Our task is to find the share of Ru replaced by Al for which the mean nearest-neighbour distance of ScRu (CsCl type) comes to 2.7754 Å, allowing a deviation of 0.0080 Å. The calculations are done with PBEsol in the unnamed code. Runs were not possible at arbitrary settings. We could use 0, 25, 50, 75 and 100 % and no others.

To start, we try 100 %, which gives 2.8963 Å. With the starting setting at one extreme and its result too high, the remaining options all lay in one direction. Following that direction, 50 % was run next and gave 2.8186 Å. Drawing a straight line through the last two results, we expect the target near 22 %. We take the closest setting we can, 25 %, and get 2.7787 Å. This result meets the target within the tolerance, so we stopped the search at this point.